## Locating a crystal with a set formation energy among crystals that contain titanium

Calculations with PBE in VASP 6.6.1 are made for one candidate at a time to find which of 9 crystals that contain titanium has a formation energy of −0.668 eV/atom to within 0.100 eV/atom. The table below gives the mean atomic mass of every candidate, known in advance.

```
candidate   structure  mean atomic mass (u)
LaTi2TaO8       I-4m2                 45.30
Ti3Si3S2O2         C2                 32.40
ZrTi5O6           P-6                 35.55
TiTaW2           P4mm                149.12
ZrTi2NbB8        Cmmm                 30.53
TiTaCuRu         P4mm                 98.36
Ti4ZnGeC2       P-6m2                 44.19
ZrTi2VO8         Cmm2                 30.49
TiAlNi6        P4/mmm                 53.38
```

In earlier results for crystals that contain titanium, mean atomic masses and formation energies mostly moved in the same direction: a higher mean atomic mass, a higher formation energy. This trend guides the selection here.

TiAlNi6 is calculated first and gives −0.478 eV/atom.

The value exceeds the target. Next is Ti4ZnGeC2, which has a lower mean atomic mass (44.19 u). Result: −0.722 eV/atom.

The value agrees with −0.668 eV/atom within tolerance, which identifies this crystal as the one being searched for.